# Search over strain along [100] under uniaxial stress for a target volume per atom of Al3Ga3AsP5 (Pmm2)

It is to be determined at which strain along [100] under uniaxial stress the volume per atom of Al3Ga3AsP5 (Pmm2) is 21.18 Å³, with a tolerance of 0.01 Å³. PBE calculations in VASP are used for this. Runs are possible at -1, -0.5, 0, +0.5 and +1 % and at no other settings.

A first run was made at 0 %, giving 21.30 Å³. With the value so far being too high, the search is moved towards −0.5 %, because stretching a crystal usually gives it more volume. This run gives 21.24 Å³. According to a straight line through the last two points, the target lies at about −1.00 %. A run at the nearest setting, −1 %, yielded 21.18 Å³. As the target is reached within the tolerance, the search is stopped. Three runs were made in all.